Matching a target ionisation energy within a set of films that contain arsenic

Which of 13 films that contain arsenic has an ionisation energy of 5.305 eV, within 0.040 eV? We calculate the ionisation energy with r2SCAN in the unnamed code, one candidate at a time. Earlier calculations give the mean nearest-neighbour distance of each candidate:

```json
[
  {"candidate": "La5As4P(100)", "crystal structure": "Immm", "film": "8.6 Å", "mean nearest-neighbour distance (Å)": 2.9160},
  {"candidate": "In2AsP(110)", "crystal structure": "I-42d", "film": "4.3 Å", "mean nearest-neighbour distance (Å)": 2.5220},
  {"candidate": "In3AsP2(11-20)", "crystal structure": "P3m1", "film": "6.3 Å", "mean nearest-neighbour distance (Å)": 2.5521},
  {"candidate": "Al4Sb3As(11-20)", "crystal structure": "R3m", "film": "6.4 Å", "mean nearest-neighbour distance (Å)": 2.5771},
  {"candidate": "FeAsSe(010)", "crystal structure": "P2_1/c", "film": "11.6 Å", "mean nearest-neighbour distance (Å)": 2.2964},
  {"candidate": "CuSiAsS(11-20)", "crystal structure": "R3m", "film": "3.8 Å", "mean nearest-neighbour distance (Å)": 2.1708},
  {"candidate": "CdPbAsP(010)", "crystal structure": "Cc", "film": "12.9 Å", "mean nearest-neighbour distance (Å)": 2.5934},
  {"candidate": "In2BAs3(100)", "crystal structure": "Imm2", "film": "3.9 Å", "mean nearest-neighbour distance (Å)": 2.2089},
  {"candidate": "Zn7Al7As2P5S7(11-20)", "crystal structure": "–", "film": "13 Å, As at the surface", "mean nearest-neighbour distance (Å)": 2.3042},
  {"candidate": "Al5As3P2(11-20)", "crystal structure": "R3m", "film": "6.0 Å", "mean nearest-neighbour distance (Å)": 2.3847},
  {"candidate": "RbPb2AsBr2(11-20)", "crystal structure": "P-6m2", "film": "6.4 Å", "mean nearest-neighbour distance (Å)": 3.0361},
  {"candidate": "In4AsP3(11-20)", "crystal structure": "P3m1", "film": "10.5 Å", "mean nearest-neighbour distance (Å)": 2.5437},
  {"candidate": "KAg2AsO4(100)", "crystal structure": "I-42m", "film": "14.7 Å", "mean nearest-neighbour distance (Å)": 1.9743}
]
```

Earlier results for films that contain arsenic show that a larger mean nearest-neighbour distance mostly goes with a lower ionisation energy. This guides the choice.

First candidate: Zn7Al7As2P5S7(11-20). Result: 6.017 eV.

Since the result is too high, we choose a crystal with a larger mean nearest-neighbour distance. This is CdPbAsP(010), at 2.5934 Å. Its result is 5.114 eV.

A straight line through the last two results reaches the target at a mean nearest-neighbour distance near 2.5322 Å. The closest candidate still left is In2AsP(110) (2.5220 Å), which gives 5.465 eV.

From a straight line through the two most recent points, a mean nearest-neighbour distance of about 2.5545 Å is expected to meet the target. Among those left, In3AsP2(11-20) (2.5521 Å) is nearest, and its result is 5.323 eV.

This crystal meets the target of 5.305 eV. The search ends after four runs.